Using PBE in GPAW, the biaxial strain in the (100) plane is varied until the minimum optical phonon frequency of Al2CuRu (P4/mmm) lies within 0.4 cm⁻¹ of 142.8 cm⁻¹. Runs are possible at -3, -2, -1 and 0 % only, so the answer has to be one of these settings.

The search begins at 0 %, with a result of 136.6 cm⁻¹. With the first setting already at the limit of the range and its result too low, every remaining candidate lies on one side. Next in line is −1 %, with a result of 140.0 cm⁻¹. A straight line through the last two runs reaches the target at about −1.8 %. The nearest available setting is −2 %, which gives 142.7 cm⁻¹. That result lies close enough to 142.8 cm⁻¹, so no further run is needed.